## Screening crystals of space group P4/mmm for a target maximum zone-centre phonon frequency without LO shift

Among 10 crystals of space group P4/mmm, I'm looking for one whose maximum zone-centre phonon frequency without LO shift comes to 364 cm⁻¹, within 20 cm⁻¹. Method: PBE in GPAW 26.7.0, one candidate per run. Earlier calculations give the mean nearest-neighbour distance of every candidate, listed below.

```
candidate,mean nearest-neighbour distance (Å)
PtW,2.74
KCuCl2,2.88
TiAl2Ag,2.82
Al2NiRu,2.56
SnSb,3.08
GePb3S4,2.84
HfTiN2,2.21
TiPbSeO2,2.30
NiMo,2.63
Ca2TiSnO6,2.12
```

For crystals of space group P4/mmm, previous results show the maximum zone-centre phonon frequency without LO shift is mostly lower where the mean nearest-neighbour distance is larger. We use this to pick the next candidate.

The first run is for PtW: 159 cm⁻¹. That's too low, so next is a crystal with a smaller mean nearest-neighbour distance: TiPbSeO2, at 2.30 Å. It gives 357 cm⁻¹. So this crystal is the one, and no further candidates need checking.